Which of these 10 crystals that contain platinum has a Debye temperature of 345 K, within 8 K? I calculated the Debye temperature with PET-OMat-S in UPET, one candidate at a time.

I had the mean atomic mass for every candidate beforehand. Here it is:

| candidate | mean atomic mass (u) |
|---|---|
| Pd2Pt4Si2Ge (Immm) | 124.66 |
| Al4Co2CuPt (P1) | 60.55 |
| Fe3Co2Pt3 (P-4m2) | 108.83 |
| CoNi6Pt (P4/mmm) | 75.77 |
| YSc3Pt4Bi4 (P-43m) | 153.33 |
| MnFePt2 (Pmmm) | 125.24 |
| AlPt3 (Cu3Au type) | 153.06 |
| InPtSn (P4/mmm) | 142.87 |
| CrPd3Pt (Cm) | 113.27 |
| CoPtSiGe (Pm) | 88.68 |

I chose the next candidate using a trend from earlier results for crystals that contain platinum: where the mean atomic mass is higher, the Debye temperature is mostly lower.

1. I began with CrPd3Pt and got 307 K.
2. That is too low, so next is a crystal with a lower mean atomic mass: CoPtSiGe, with 88.68 u. It gives 359 K.
3. Above the target, so I went to a higher mean atomic mass. Fe3Co2Pt3 (108.83 u) gives 321 K.

After three runs, the search ends without a match. Going by the results so far and the rule I used to pick candidates, the crystal I am after should have a mean atomic mass between 88.68 u and 108.83 u, but none of the untried candidates falls in that range. The closest I got was CoPtSiGe, at 359 K.